Using PET-OMat-S in UPET, we look for the thickness of a film with (010) faces that gives YCoC2 (Amm2) a mean nearest-neighbour distance of 1.8077 Å, within 0.0030 Å. Calculations are available only at the following settings: 4.5, 6.8, 9 and 11.3 Å.

At 9 Å, the starting point, the result is 1.8015 Å. That lies below the target, but from one point we cannot yet tell the direction. A second run at 4.5 Å gives 1.7539 Å.

The step was in the wrong direction. A run on the other side, at 11.3 Å, gives 1.8090 Å. The target of 1.8077 Å is thus met within the tolerance, and the search ends.